For LaHg (CsCl type), the question is which biaxial strain in the (001) plane brings the volume per atom to 28.72 Å³, within 0.04 Å³. Runs with PBEsol in CP2K settle it. Calculations are available only at the following settings: -1.5, 0, +1.5 and +3 %.

The first run, at 0 %, gives 28.80 Å³. It helps here to recall that stretching a crystal usually gives it more volume. The value obtained so far is too high, so the next run uses -1.5 %, on the side this indicates, and yields 28.59 Å³. Neither -1.5 % nor 0 % gives a result within the tolerance, although the target of 28.72 Å³ lies between them and they are neighbours among the available settings. Of the two, 0 % is closer, at 28.80 Å³. Drawing a straight line between the two results, one reaches the target at about -0.6 %.